Using PBEsol as run in the unnamed plane-wave code, calculations are performed for BaSnO3 (cubic perovskite) at several values of the biaxial strain in the (111) plane until its minimum direct gap lies within 0.02 eV of 1.45 eV. For this question, the available settings are -3, -2, -1 and 0 %. Runs at any setting in between cannot be made.

At 0 %, the first run gives a value of 1.34 eV.

With the first run at an extreme setting and its value too low, all remaining choices lay on one side. Of these, −2 % was taken next. Its result was 1.56 eV.

A linear estimate from the last two points puts the target at roughly −1.0 %. The next run is therefore made at −1 %, the nearest available setting, and gives 1.46 eV.

This is within the tolerance, and the search ends here after three runs.